The task is to find the strain along [010] under uniaxial stress at which the effective hole mass of W3MoSe8 (Pmm2) reaches 0.996 mₑ, within 0.009 mₑ. This is determined by calculations with PBE+D3(BJ) in the unnamed code. Calculations are available only at the following settings: 0, +1.2, +2.4 and +3.6 %.

Run 1 at 0 % gives 0.867 mₑ. Because the first run was made at an end setting and gave a value below the target, the search can continue on one side only. The next run uses +2.4 % and gives 0.967 mₑ. The linear estimate is +3.1 %. The next run is therefore at +3.6 %, and it gives 1.014 mₑ. Settings +2.4 % and +3.6 % are adjacent among those available, and the target of 0.996 mₑ lies between their results. Neither result is within the tolerance. The closest is that of +3.6 %, at 1.014 mₑ. Linear interpolation between the two results reaches 0.996 mₑ at about +3.1 %.